Search over the biaxial strain in the (001) plane for a specified mean nearest-neighbour distance in Ti3Al2Cu2 (I4mm)

The aim here is to find the biaxial strain in the (001) plane at which Ti3Al2Cu2 (I4mm) has a mean nearest-neighbour distance of 2.622 Å, within 0.001 Å, using r2SCAN calculations in VASP. Runs are possible at -4.5, -3, -1.5 and 0 % and at no other setting.

At 0 %, the initial run yields 2.628 Å. At this point the result is too high. It is known that stretching a crystal usually moves its atoms apart, so the search moves to -3 %, obtaining 2.616 Å. The last two runs, joined by a straight line, point to about -1.5 %. Running at the nearest available setting, -1.5 %, gives 2.622 Å. The result is close enough to 2.622 Å, and the search stops here after three runs.